### A target volume per atom for Al2Ga (CdI2 type): search over the strain along [0001] under uniaxial stress

The volume per atom of Al2Ga (CdI2 type) is to be brought to 16.99 Å³, within 0.02 Å³. The required strain along [0001] under uniaxial stress is found by runs with PBE, done in VASP 6.6.1. Calculations can be carried out at -1.5, 0, +1.5 and +3 %, and at no other settings.

A first run at 0 % gives 17.10 Å³.

-1.5 % is chosen next. The reason is that the current value is too high and stretching a crystal usually gives it more volume. The run at -1.5 % gives 17.00 Å³. The target of 16.99 Å³ is therefore reached within the tolerance. The search stops here.